The task is to find the biaxial strain in the (001) plane for which the density of states near the Fermi level of Al5NiAg2 (Pmm2) equals 0.38 states/eV per atom, allowing 0.01 states/eV per atom. Runs are done with r2SCAN in VASP. These calculations use geometries relaxed earlier with PBEsol. Calculations are limited to the settings -2.4, -1.2, 0, +1.2 and +2.4 %.

Run 1, at 0 %, gives 0.33 states/eV per atom. Result below target, direction not yet known. A further run at +2.4 % gives 0.29 states/eV per atom.

From a linear estimate the target lies at about -3.0 %. The run at -2.4 %, as near as is available, gives 0.38 states/eV per atom. That meets the target of 0.38 states/eV per atom within tolerance. No further runs needed.